# Biaxial strain in the (100) plane required for a target effective hole mass in ZrHf3Se8 (C2/m)

Calculations with r2SCAN+D3(BJ) in VASP 6.6.1 are used to find the biaxial strain in the (100) plane at which ZrHf3Se8 (C2/m) has an effective hole mass of 0.552 mₑ, within 0.004 mₑ. Runs are possible only at the following settings: -2, -1, 0, +1 and +2 %.

A value of 0.258 mₑ results from the initial run at -2 %. The first run was made at one end of the available settings, and its value was too low. Only settings on one side remain, so 0 % was run next. It gave 0.539 mₑ. The direction of the last step was correct, though not sufficient. At +2 %, further along, 0.562 mₑ is obtained. A straight-line estimate through the last two points gives about +1.1 %. The nearest available setting is +1 %, and it yields 0.553 mₑ. This lies within the tolerance of the target, and the search is stopped here.

All runs are reported below in the sequence in which they were performed.

```
strain (%),hole mass (mₑ)
-2,0.258
0,0.539
2,0.562
1,0.553
```